# Search among films with (110) faces that contain antimony for a target surface energy

Objective: a surface energy of 0.483 J/m² ± 0.020 J/m² among 10 films with (110) faces that contain antimony. Method: PBE in VASP, one candidate per run. Table of mean nearest-neighbour distances for all candidates, taken from earlier calculations:

\begin{tabular}{lrrr}
\hline
candidate & crystal structure & film & mean nearest-neighbour distance (Å) \\
\hline
Li3Sb(110) & Fm-3m & 9.3 Å & 2.718 \\
CdAuSb(110) & half-Heusler & 7.1 Å & 2.804 \\
ZnSnSb2(110) & I-42d & 4.5 Å & 2.700 \\
LiPd2Sb(110) & Heusler & 9.0 Å & 2.675 \\
FeSbO4(110) & I4\_1md & 7.1 Å & 1.915 \\
TaCoSb(110) & half-Heusler & 10.5 Å & 2.506 \\
TiCoSb(110) & half-Heusler & 8.3 Å & 2.420 \\
Ni3Sn2Sb2(110) & C2/m & 7.7 Å & 2.550 \\
Li2PtSb(110) & F-43m & 4.5 Å & 2.594 \\
Na3Sb(110) & Fm-3m & 10.7 Å & 3.138 \\
\hline
\end{tabular}

Guiding rule, from earlier results for films with (110) faces that contain antimony: the mean nearest-neighbour distance and the surface energy mostly move in opposite directions, so a larger mean nearest-neighbour distance points to a lower surface energy.

Run 1: Na3Sb(110), 0.335 J/m². Since the result is below target, Li3Sb(110) is chosen for its smaller mean nearest-neighbour distance of 2.718 Å. It gives 0.525 J/m². A straight line through the last two results puts the target at a mean nearest-neighbour distance of about 2.811 Å. Of the remaining candidates, CdAuSb(110) (2.804 Å) is nearest. It gives 0.475 J/m². The value agrees with 0.483 J/m² within tolerance, which identifies this crystal as the one being searched for.